# Locating a target ionisation energy among films with (0001) faces

Which of the 11 films with (0001) faces reaches an ionisation energy of 5.80 eV, within 0.10 eV? To answer this, LDA calculations in GPAW are run for one candidate at a time.

From earlier calculations, the band gaps of the candidates are as follows.

```
candidate	crystal structure	film	band gap (eV)
MgSnO3(0001)	R-3	18.6 Å	3.01
SrCd2Sn3O9(0001)	–	15 Å, Sr at the surface	1.69
CdSnO3(0001)	–	15 Å, Cd at the surface	1.52
Al2O3(0001)	R-3c	10.8 Å	4.76
SiSn(0001)	R-3m	13.7 Å, H-capped	0.54
MgCd2Sn3O9(0001)	–	15 Å, Mg at the surface	1.68
Si15Sb2N18(0001)	–	7 Å, Sb at the surface	1.51
In2O3(0001)	R-3c	4.8 Å	1.21
GeS2(0001)	P3_221	9.2 Å	1.33
Na3Bi(0001)	P6_3/mmc	4.8 Å	0.23
Sn(0001)	P6_3/mmc	3.8 Å, H-capped	0.73
```

Among films with (0001) faces, a larger band gap has mostly gone with a higher ionisation energy in earlier results. The choice of candidates follows this trend. The first candidate is MgCd2Sn3O9(0001), with an ionisation energy of 6.40 eV. This is too high, so a crystal with a smaller band gap is next: In2O3(0001), with 1.21 eV. It gives 5.84 eV. Its value matches the target of 5.80 eV within the tolerance, so the search ends here.